We search 13 crystals that contain nickel for a density of 9.167 g/cm³, within 0.200 g/cm³, and calculate the density for one candidate at a time with PBEsol in CP2K 2026.2. Each candidate comes with a known mean atomic mass, listed in the table below.

| candidate | structure | mean atomic mass (u) |
|---|---|---|
| TiGaNi2 | Heusler | 58.7 |
| MnCo2NiB4 | Pm | 34.3 |
| Ni2Pd | P-3m1 | 74.6 |
| CoNi3SiGe | P3m1 | 56.0 |
| NiIrGe | P4/nmm | 107.8 |
| In3Ni2Pd | Cmmm | 94.7 |
| In3NiPd | P3m1 | 101.9 |
| LiNi3Cu3Ge | Amm2 | 55.8 |
| NiPd3Si8 | Pm-3m | 50.2 |
| VCoNiRuSi8 | Cm | 41.2 |
| NiPdGe2 | Pmn2_1 | 77.6 |
| Ni2SiGe | P2_1 | 54.5 |
| NiIrRu2Si8 | P2/m | 56.5 |

To choose the next candidate, I rely on earlier results for crystals that contain nickel: those with a higher mean atomic mass mostly have a higher density.

We begin the search with VCoNiRuSi8. Its density comes out as 4.957 g/cm³.

With the result below the target, we turn to a higher mean atomic mass. The candidate In3Ni2Pd has a mean atomic mass of 94.7 u and gives 8.719 g/cm³.

The last two results suggest, by a straight line, a mean atomic mass of about 101.1 u for the target. Among the candidates left, In3NiPd (101.9 u) is nearest, and its result is 9.037 g/cm³.

That is close enough to 9.167 g/cm³, and the search ends with this crystal.